A crystal with a set maximum atomic spin moment among crystals of two elements

11 crystals of two elements are candidates. Target maximum atomic spin moment: 1.422 μB, within 0.080 μB. Each is calculated in turn with AM05 in SIESTA. Structures were relaxed beforehand with PBE.

From earlier calculations, the candidates have the following densities of states near the Fermi level.

```
candidate   structure  DOS within 0.2 eV of the Fermi level (states/eV per atom)
MnAu2          I4/mmm                                                       0.33
Fe4Co          I4/mmm                                                       0.60
Ni3Pd      Cu3Au type                                                       1.78
Mg7Ti           P-6m2                                                       0.68
MnSi            P2_13                                                       0.75
Co3Cu5          P-6m2                                                       1.34
MnGa           P4/mmm                                                       0.51
Ru2Si        P6_3/mmc                                                       1.41
FeNi2          I4/mmm                                                       0.88
CoPd3      Cu3Au type                                                       1.70
CoRh             R-3m                                                       1.53
```

In earlier results for crystals of two elements, the maximum atomic spin moment is mostly smaller when the density of states near the Fermi level is higher. This is used to pick candidates.

Beginning with Ru2Si, the result is 0.000 μB. The result is too low, so MnSi follows, its density of states near the Fermi level lower at 0.75 states/eV per atom. Result 0.883 μB. Linear estimate from the last two results: density of states near the Fermi level about 0.35 states/eV per atom. Closest remaining is MnAu2, at 0.33 states/eV per atom, giving 3.999 μB. By a straight line through the last two points, the target lies near 0.68 states/eV per atom in density of states near the Fermi level. Mg7Ti (0.68 states/eV per atom) is nearest and gives 1.191 μB. The last two results, joined by a straight line, reach the target at a density of states near the Fermi level of approximately 0.65 states/eV per atom. The next candidate is therefore Fe4Co (0.60 states/eV per atom), giving 2.628 μB. The search stops here. Judging by the results so far and the rule that guided the search, the wanted crystal has a density of states near the Fermi level between 0.60 states/eV per atom and 0.68 states/eV per atom. None of the candidates not yet tried is in that range. The closest so far is Mg7Ti, with 1.191 μB.